To find the pressure at which GaCuSeO (P3m1) has a lattice parameter c of 5.703 Å (within 0.010 Å), I ran MACE-MPA-0 calculations in MACE 0.3.16. We can run the calculations at 0, 2.5, 5, 7.5 and 10 GPa and at no other setting.

At 0 GPa, the first calculation gives 5.969 Å. So far the value is too high. The next setting follows from the fact that pressure usually shortens the lattice parameters, which points to 2.5 GPa. Its result is 5.881 Å.

Linearly, the last two runs point to about 7.6 GPa. The nearest setting is 7.5 GPa, and the calculation there gives 5.728 Å. The direction was right, but the step was too small. Going further to 10 GPa gives 5.662 Å. The target of 5.703 Å lies between the results for the neighbouring settings 7.5 GPa and 10 GPa, but neither is within the tolerance. The closer one is 7.5 GPa, at 5.728 Å. A straight line between the two results reaches the target at about 8.4 GPa.